Using PBEsol in the unnamed plane-wave code, we determine at which strain along [010] under uniaxial stress the volume per atom of CuPtAsS2 (Cmc2_1) comes to 17.21 Å³, within 0.01 Å³. Calculations are available only at the following settings: -2.4, -1.2, 0, +1.2 and +2.4 %.

A first calculation at 0 % yields 17.14 Å³. The value so far is too low. Since stretching a crystal usually gives it more volume, the next setting to try is +2.4 %, which gives 17.29 Å³. Drawing a straight line through the last two points gives about +1.1 % for the target. The nearest setting we can use is +1.2 %. It gives 17.21 Å³. That result is close enough to the target of 17.21 Å³, and no further runs are needed.